### Biaxial strain in the (0001) plane and the mean nearest-neighbour distance of AlN (wurtzite)

At which biaxial strain in the (0001) plane does the mean nearest-neighbour distance of AlN (wurtzite) come to 1.873 Å, within a tolerance of 0.001 Å? This is established through calculations with r2SCAN+D3(BJ) using the unnamed code. Calculations can be performed only at the following settings: -0.75, 0, +0.75 and +1.5 %.

The first run, at 0 %, gives 1.882 Å. It is known that stretching a crystal usually moves its atoms apart. As the value at this stage is too high, the search proceeds to -0.75 %, which gives 1.873 Å. This agrees with the target within the tolerance, so no further calculation is required.